# Si3As4 (P31c): biaxial strain in the (0001) plane needed for a given mean nearest-neighbour distance

Target: mean nearest-neighbour distance of 2.331 Å for Si3As4 (P31c), within 0.001 Å. Setting to vary: biaxial strain in the (0001) plane. Calculations with PET-MAD-S 1.6+D3(BJ) in UPET. Settings are limited to -3.6, -2.4, -1.2 and 0 %. Other values cannot be run.

First run at 0 %: 2.351 Å.

Value too high at this point. Stretching a crystal usually moves its atoms apart, so we try -1.2 % next. The run gives 2.341 Å.

By a straight line through the last two points, the target lies at about -2.4 %. The run at -2.4 %, the closest setting available, gives 2.331 Å.

Result at -2.4 % is 2.331 Å. That meets 2.331 Å. Stopping here.